Among 16 crystals of space group I-42m, the search looks for a formation energy of −0.6780 eV/atom, within 0.1000 eV/atom. Each candidate receives its own calculation with r2SCAN in GPAW 26.7.0.

Below, the table shows the mean atomic mass of each candidate, available beforehand.

| candidate | mean atomic mass (u) |
|---|---|
| BaAg2GeS4 | 69 |
| ZrHf2TiO8 | 52 |
| GaIn3Se4 | 91 |
| Al2SnPbO6 | 48 |
| Au3AsS4 | 99 |
| CaCu2GeTe4 | 94 |
| Li2CdSiS4 | 35 |
| BaZrAl2O6 | 38 |
| Cu2AgSbS4 | 61 |
| ScTi2AuO6 | 43 |
| B4Sb3As | 60 |
| Au3AsSe4 | 123 |
| LuY2ScO6 | 49 |
| Li2CdSiTe4 | 83 |
| LuYAl2O6 | 41 |
| Cu2HgSnS4 | 72 |

Among crystals of space group I-42m, a higher mean atomic mass mostly goes with a higher formation energy, according to earlier results. The search uses this to choose candidates.

The first candidate is ScTi2AuO6. Its formation energy is −2.6365 eV/atom. The result falls short of the target. The search moves to a higher mean atomic mass and takes Li2CdSiTe4 (83 u), which gives −0.6264 eV/atom. The crystal therefore fits the target, which ends the search.